Searching films that contain silicon for a target ionisation energy

Which of 13 films that contain silicon has an ionisation energy of 5.71 eV, within 0.10 eV? The ionisation energy is calculated with HSE06 in VASP for one candidate at a time. The structures were taken from an earlier relaxation with PBEsol.

Earlier calculations give the band gap of each candidate, listed in the following table.

<table>
<tr><th>candidate</th><th>crystal structure</th><th>film</th><th>band gap (eV)</th></tr>
<tr><td>Si3N4(0001)</td><td>P6_3/m</td><td>5.8 Å</td><td>3.611</td></tr>
<tr><td>SiC(110)</td><td>zinc blende</td><td>9.2 Å, H-capped</td><td>2.979</td></tr>
<tr><td>Mg6SiSn2(001)</td><td>Immm</td><td>21.0 Å</td><td>0.472</td></tr>
<tr><td>Si3Ge2(100)</td><td>C2/m</td><td>9.8 Å, H-capped</td><td>1.650</td></tr>
<tr><td>Si2Ge(100)</td><td>C2/m</td><td>11.7 Å, H-capped</td><td>1.658</td></tr>
<tr><td>Si3GeSn2(100)</td><td>Imm2</td><td>6.2 Å, H-capped</td><td>1.737</td></tr>
<tr><td>Si3Ge2Sn(11-20)</td><td>P3m1</td><td>8.1 Å, H-capped</td><td>1.826</td></tr>
<tr><td>Si3SeO5(110)</td><td>–</td><td>11 Å, Se at the surface</td><td>3.712</td></tr>
<tr><td>TiPtSi(010)</td><td>Pnma</td><td>3.8 Å</td><td>0.224</td></tr>
<tr><td>SiSn(100)</td><td>Imm2</td><td>8.4 Å, H-capped</td><td>1.728</td></tr>
<tr><td>Cd2Si2SbP3(11-20)</td><td>–</td><td>8 Å, Sb at the surface</td><td>0.956</td></tr>
<tr><td>SiGeO4(110)</td><td>I4_1md</td><td>8.6 Å</td><td>4.964</td></tr>
<tr><td>TiSiC2(11-20)</td><td>R3m</td><td>6.3 Å</td><td>1.577</td></tr>
</table>

Within films that contain silicon, earlier results link a larger band gap to a higher ionisation energy in most cases. The candidates are chosen accordingly. The first candidate is Si3SeO5(110), with an ionisation energy of 7.21 eV. Because the result is too high, Si3Ge2Sn(11-20) is calculated next. Its band gap of 1.826 eV is smaller, and it yields 5.02 eV. A linear estimate from the last two results puts the target near a band gap of 2.420 eV. The nearest remaining candidate is SiC(110) (2.979 eV), which yields 5.75 eV. This is the crystal that was looked for, and the search ends.